At which biaxial strain in the (001) plane does the density of Al3In2As5 (C2) reach 4.636 g/cm³, within 0.004 g/cm³? Calculations with PBEsol in VASP are used to find out. Runs can be performed at -1.5, -1, -0.5 and 0 % and at no other settings.

The first run, at 0 %, gives 4.582 g/cm³.
It is established that stretching a crystal usually lowers its density. With the value so far too low, the search continues at -1 %. The result is 4.635 g/cm³.
This meets the tolerance. The search is complete.